Biaxial strain in the (0001) plane as a control on the volume per atom of SiC (P6_3mc)

At which biaxial strain in the (0001) plane does the volume per atom of SiC (P6_3mc) come to 10.50 Å³, within 0.02 Å³? Calculations with Vashishta in LAMMPS are used to answer this. Only the settings -1.5, -0.75, 0, +0.75 and +1.5 % were available for the runs.

The first run, at 0 %, gives 10.29 Å³. With the value too low, the choice of the next setting follows from the fact that stretching a crystal usually gives it more volume. It is +0.75 %, with a result of 10.40 Å³. A straight line through the last two runs reaches the target at about +1.43 %. The nearest available setting is +1.5 %, which gives 10.50 Å³. This meets the target of 10.50 Å³: at +1.5 %, the value is 10.50 Å³, after three runs.